### Screening crystals that contain germanium for a chosen minimum direct gap

Which of 14 crystals that contain germanium has a minimum direct gap of 3.801 eV, within 0.100 eV? I calculated the minimum direct gap with mBJ in VASP 6.6.1, one candidate at a time. All calculations start from structures that I relaxed earlier with PBE. Below, each candidate is listed with its known mean atomic mass.

```json
[
  {"candidate": "TiGeO4", "structure": "P-4m2", "mean atomic mass (u)": 31},
  {"candidate": "GeSe", "structure": "R3m", "mean atomic mass (u)": 76},
  {"candidate": "GeTe", "structure": "rock salt", "mean atomic mass (u)": 100},
  {"candidate": "ZrHfGe2O6", "structure": "P4/mmm", "mean atomic mass (u)": 51},
  {"candidate": "Si2Ge", "structure": "C2/c", "mean atomic mass (u)": 43},
  {"candidate": "Ge6Te3Se2S", "structure": "C2/m", "mean atomic mass (u)": 84},
  {"candidate": "SiGeSn2O8", "structure": "Pmmm", "mean atomic mass (u)": 39},
  {"candidate": "Ti2GeO6", "structure": "C2", "mean atomic mass (u)": 29},
  {"candidate": "SiGe2SnO8", "structure": "Pmmm", "mean atomic mass (u)": 35},
  {"candidate": "Sc2HfGeO7", "structure": "Cmc2_1", "mean atomic mass (u)": 41},
  {"candidate": "ZrHf2GeO8", "structure": "Pmm2", "mean atomic mass (u)": 54},
  {"candidate": "NaLiGe2", "structure": "C2/c", "mean atomic mass (u)": 44},
  {"candidate": "SiGe7", "structure": "Pmm2", "mean atomic mass (u)": 67},
  {"candidate": "Ge2SnTe2S", "structure": "Cm", "mean atomic mass (u)": 92}
]
```

I relied on a trend seen in earlier results for crystals that contain germanium: where the mean atomic mass is higher, the minimum direct gap mostly falls.

My first calculation was for SiGe7. The result is 0.473 eV. That is too low, so I turned next to a crystal with a lower mean atomic mass: Ti2GeO6, whose mean atomic mass is 29 u. It gives 4.651 eV. The result lies above the target, so the next candidate was NaLiGe2, with a higher mean atomic mass of 44 u. Its result is 0.810 eV. A straight line through the last two results puts the target at a mean atomic mass of about 32 u. Of the remaining candidates, TiGeO4 comes nearest, at 31 u. It gives 3.748 eV. So this is the crystal that the search was meant to find, reached after four runs.